### TiSi2O6 (C222): finding the biaxial strain in the (100) plane that gives a chosen volume per atom

This section determines the biaxial strain in the (100) plane at which TiSi2O6 (C222) attains a volume per atom of 15.179 Å³, with a tolerance of 0.040 Å³. All runs use PET-MAD-S 1.6+D3(BJ) in UPET. Calculations can be run only at the settings -2.4, -1.2, 0, +1.2 and +2.4 %.

We begin at 0 %. The result is 15.486 Å³.

The current value is too high. Since stretching a crystal usually gives it more volume, the setting should move accordingly. The next run uses -1.2 %. Its value is 15.297 Å³.

The last two runs define a straight line. It meets the target at roughly -1.9 %, so the next run is at -2.4 %. The value is 15.107 Å³.

The settings -2.4 % and -1.2 % are neighbours in the list of those available. The target of 15.179 Å³ lies between their results. Neither result falls within the tolerance. The closer of the two is -2.4 %, with 15.107 Å³. A straight line between the two results reaches the target at about -1.9 %.